We look for an effective electron mass of 0.206 mₑ, to within 0.040 mₑ, among 10 crystals of four elements, calculating the candidates one by one with PBE in SIESTA. We took the crystal structures as relaxed beforehand with PBEsol.

The table below gives the band gap for each candidate, as obtained in earlier calculations.

| candidate | structure | band gap (eV) |
|---|---|---|
| MgZnCd2O4 | P3m1 | 0.43 |
| La2ZrPbO6 | P2_1/c | 1.12 |
| Sr2CdWO6 | Fm-3m | 3.02 |
| HfCdB2O6 | R-3 | 4.06 |
| Mg2Hg2TeSe3 | Pm | 0.42 |
| ZnSnBi2O6 | R3 | 3.05 |
| BaCdSbF | P4/nmm | 0.38 |
| Sr2ZrHfO6 | P4/mmm | 3.42 |
| SrHfAl2O6 | I-42m | 3.29 |
| ZrHf3Pt4Ge4 | P-43m | 1.19 |

Within crystals of four elements, earlier results show the band gaps and effective electron masses mostly rising together, with a larger band gap usually meaning a larger effective electron mass. This is what guides our choice. Our first choice is SrHfAl2O6. Its effective electron mass is 1.162 mₑ. To bring the result down, we choose La2ZrPbO6, whose band gap is smaller at 1.12 eV. The calculation gives 0.717 mₑ. The result is above the target, so we pick a crystal with a smaller band gap. BaCdSbF, at 0.38 eV, gives 0.182 mₑ. This is the crystal we were looking for, and the search ends here.